# Reaching a wanted strain normal to the plane in AlGa4Sb2As3 (Cm): a scan of the biaxial strain in the (001) plane

The aim is to find the biaxial strain in the (001) plane at which the strain normal to the plane of AlGa4Sb2As3 (Cm) reaches 0.54 %, within 0.10 %. Calculations with PBE in VASP 6.6.1 are used to answer this. The choice is limited to -1.6, -0.8, +0.8 and +1.6 %, because runs were possible only at these settings.

At +1.6 %, the first calculation gives -1.08 %. Up to this point the value was too low. It is known that a crystal that is stretched in a plane usually gets thinner across it, so the search moved to +0.8 % and obtained -0.54 %. The last two runs give a linear estimate of about -0.80 %. The nearest setting to this is -0.8 %, where the result is 0.56 %. This meets the target within the tolerance, which ended the search.